The aim was to find the biaxial strain in the (001) plane at which the volume per atom of TaV2CN2 (Amm2) reached 9.215 Å³, within 0.020 Å³. This was done with PET-OMAD-S calculations in UPET. The calculations were restricted to the settings -2.4, -1.6, -0.8 and 0 %, and no other values were accessible.

At 0 %, the first run gave 9.331 Å³. At this stage the result was too high. It is known that stretching a crystal usually gives it more volume, so the search moved to -0.8 %. There the value was 9.228 Å³. Since this fell within the tolerance, the search stopped after two runs.